The density of MgF2 (rutile) versus the share of Mg replaced by Zn, and where it meets the target

Which share of Mg replaced by Zn brings the density of MgF2 (rutile) to 4.3 g/cm³, give or take 0.1 g/cm³? The calculations below, done with SevenNet-l3i5 in SevenNet 0.13.0, settle it. Runs were only possible at 0, 25, 50, 75 and 100 %, so the answer is limited to those points.

Starting at 100 %, the result is 4.7 g/cm³.
With the first run at the end of the range already too high, the search could only move one way. Running 50 % gave 3.9 g/cm³.
Drawing a straight line through the last two points puts the target near 75 %. At 75 %, the closest setting available, the result is 4.3 g/cm³.
That is within tolerance of the target, so the search stops here.